This section searches 11 crystals that contain barium for a band gap of 3.964 eV, with a tolerance of 0.200 eV. The band gap is calculated for each candidate in turn, with PBEsol in VASP. The following values of formation energy come from earlier calculations on the candidates.

| candidate | formation energy (eV/atom) |
|---|---|
| BaGaBCl2O3 (P6_3/m) | -2.2383 |
| Ba2TiNbTe6 (P-3m1) | -0.9670 |
| BaNaSnBiO6 (F-43m) | -1.7013 |
| BaAlSn (P-6m2) | -0.4955 |
| Ba4Pd8Sb4PN3 (I4mm) | -0.3106 |
| BaSrWMoO8 (I-4) | -2.6655 |
| Ba3SrBr2N2 (Pm) | -1.3721 |
| Ba3Nb2SnO9 (P4/mmm) | -2.7807 |
| Ba2CuAgO3 (Cm) | -1.6464 |
| BaSrHfSnO6 (P4/nmm) | -2.9016 |
| BaZr2PbO6 (Pmm2) | -2.9777 |

For crystals that contain barium, earlier results suggest that the band gap is mostly smaller where the formation energy is higher. The choice of candidates follows this trend.

1. First, Ba4Pd8Sb4PN3 is calculated. Its band gap is 0.000 eV.
2. The result is below the target. The next candidate, BaSrWMoO8, has a lower formation energy of -2.6655 eV/atom and gives 3.906 eV.

This crystal is the one that was looked for, so the search ends after two runs.